Band gap of WMoSe2S2 (Pm) as a function of biaxial strain in the (001) plane

The target is a band gap of 1.241 eV for WMoSe2S2 (Pm), within 0.010 eV. The setting to vary is the biaxial strain in the (001) plane. Each run uses GLLB-SC in GPAW 26.7.0. The geometries used here were relaxed with another method, PBE+D3(BJ). Runs are possible only at -4.5, -3, -1.5 and 0 %.

Start at -3 %. The result is 1.314 eV. The result is too high. To find which way to go, the next run is at -1.5 %. It gives 1.242 eV. This is within the tolerance. The search ends.